The aim was to find the strain along [1-100] under uniaxial stress for which the minimum optical phonon frequency of Sc2AlN3 (P-3m1) equals 172.3 cm⁻¹ within 1.0 cm⁻¹. All runs used MACE-MPA-0 in MACE 0.3.16. Calculations are available only at the following settings: 0, +1, +2 and +3 %.

At +2 %, the calculation gives 163.6 cm⁻¹. The value falls short of the target. To establish the direction of change, a second calculation was performed at +1 %, yielding 172.2 cm⁻¹. This lies within the tolerance of the target value, and the search therefore stops here.